**Nb2Al3Cu (P6_3/mmc): share of Cu replaced by Pd required for a specified distance to the site's neighbours**

Calculations with r2SCAN+SOC in the unnamed plane-wave code are used to find the share of Cu replaced by Pd at which Nb2Al3Cu (P6_3/mmc) has a distance to the site's neighbours of 2.4924 Å, within 0.0010 Å. The set of permitted settings is limited to 0, 8.33, 16.67 and 25 %.

The first run, at 16.67 %, gives 2.5140 Å. With one result too high and no direction known, the next run goes to 25 %. It gives 2.5194 Å. Wrong direction, so the next run is placed at 8.33 %, on the other side, with the result 2.5131 Å. The direction was right, the step too small. Continuing to 0 % gives 2.4926 Å. With this result inside the tolerance, the workflow finishes after four runs.